Calculations at the r2SCAN level with GPAW 26.7.0 were used to find the pressure for which the minimum direct gap of HfSnSe2S2 (P3m1) equals 1.622 eV to within 0.004 eV. Prior to these calculations, all structures were relaxed at the PBE+D3(BJ) level. The search is limited to the values 0, 1, 2 and 4 GPa, at which calculations can be performed.

The first calculation, performed at 0 GPa, yielded 1.632 eV. The first run sat at the edge of the available settings and exceeded the target. The search therefore moved inward to 1 GPa, where the result was 1.611 eV. No setting was found that meets the tolerance. The results for 0 GPa and 1 GPa, two neighbouring settings, lie on either side of 1.622 eV. With 1.632 eV, 0 GPa comes closest. Interpolating linearly between the two results gives an estimate of about 0.5 GPa.